Among 13 crystals that contain antimony, we seek one whose Debye temperature is 509.1 K within 9.0 K, calculating candidates one by one with MACE-MPA-0 in MACE.

The candidates, together with their mean atomic mass, already known, are set out below.

```
candidate	structure	mean atomic mass (u)
Cu12Sn3Sb	Pmm2	78
GaB5Sb3As3	Cm	59
SrSbNO2	I4/mcm	51
Ga2InBSb4	P3m1	94
PdPt3Sb8	R-3	139
Ba2Ca2BiSbS	I4mm	103
Gd4BiSbO4	P4/mmm	102
CrPtSb2	P-3m1	123
Al3SbAsP	Imm2	51
Ga2SbP	P-4m2	73
Ga2In3SbAs4	Imm2	91
ScPb2SbO6	P4/mmm	68
Cs2Na2Sb2O5	Cm	58
```

Earlier results for crystals that contain antimony show that those with a higher mean atomic mass mostly have a lower Debye temperature, and this guides the choice of candidate. Starting with Cu12Sn3Sb, one obtains a Debye temperature of 256.2 K. To raise the result, a candidate with a lower mean atomic mass is needed, and SrSbNO2 (51 u) is calculated next, giving 509.9 K. The result agrees with the target of 509.1 K to within the tolerance, so this crystal is the one required.